Goal: a minimum direct gap of 4.513 eV, within 0.060 eV, among 9 crystals of space group I4_1/amd. Candidates are run singly with HSE06 in the unnamed code. Crystal structures were relaxed beforehand with r2SCAN. Mean atomic mass is already known for each candidate:

```
candidate  mean atomic mass (u)
LuVO4                      48.3
ScVO4                      26.6
TiO2                       26.6
LaVO4                      42.3
ZrSiO4                     30.6
BiVO4                      54.0
BaCu2O2                    59.3
SrCu2O2                    49.3
YVO4                       34.0
```

In earlier results for crystals of space group I4_1/amd, the mean atomic mass and the minimum direct gap mostly move in opposite directions. A candidate with a higher mean atomic mass is therefore expected to have a smaller minimum direct gap. First run: BaCu2O2, giving 2.578 eV. The value is too low. LaVO4, whose mean atomic mass is lower at 42.3 u, gives 4.608 eV. The result is above target. Next is LuVO4, with a higher mean atomic mass of 48.3 u, giving 4.479 eV. The target is met within the tolerance, and this crystal ends the search.